The task is to find, among 12 zinc-doped crystals, a crystal whose change in volume per atom is 3.86 % to within 0.10 %. I run MACE-MPA-0+D3(BJ) calculations in MACE for one candidate after another. The table shows the distance to the site's neighbours of the candidates, taken from earlier calculations.

| candidate | crystal structure | defect | mean distance to neighbours (Å) |
|---|---|---|---|
| AlInAsP | R3m | Zn-doped, cell of 28 atoms | 2.454 |
| RbAlF4 | P4/mbm | Zn-doped, cell of 24 atoms | 1.994 |
| Al4TeSeS2 | P3m1 | Zn-doped, cell of 32 atoms | 2.433 |
| AlIn3O6 | R3 | Zn-doped, cell of 40 atoms | 2.117 |
| Ga3InSe2S2 | P3m1 | Zn-doped, cell of 32 atoms | 2.389 |
| InTe | P6_3/mmc | Zn-doped, cell of 32 atoms | 2.668 |
| GaSe | P6_3/mmc | Zn-doped, −0.8% biaxial strain in the (0001) plane, cell of 32 atoms | 2.448 |
| Sb4Te5Se | R-3m | Zn-doped, cell of 30 atoms | 2.829 |
| Ga3InP4 | P-43m | Zn-doped, cell of 32 atoms | 2.380 |
| Ga4SeS3 | Cm | Zn-doped, cell of 32 atoms | 2.434 |
| NaLi4F5 | I4/mmm | Zn-doped, cell of 50 atoms | 2.069 |
| Ga4Se3S | P3m1 | Zn-doped, −2.4% biaxial strain in the (0001) plane, cell of 32 atoms | 2.431 |

I choose the next candidate using a trend from earlier results: in zinc-doped crystals, a larger distance to the site's neighbours mostly comes with a smaller change in volume per atom.

1. The first candidate is Zn-doped InTe. Its change in volume per atom comes out as −0.51 %.
2. The value falls short of the target, so I move to Zn-doped RbAlF4, whose distance to the site's neighbours of 1.994 Å is smaller. The calculation gives 3.82 %.

I have found a match: Zn-doped RbAlF4 gives 3.82 %, which meets the target. This took two runs.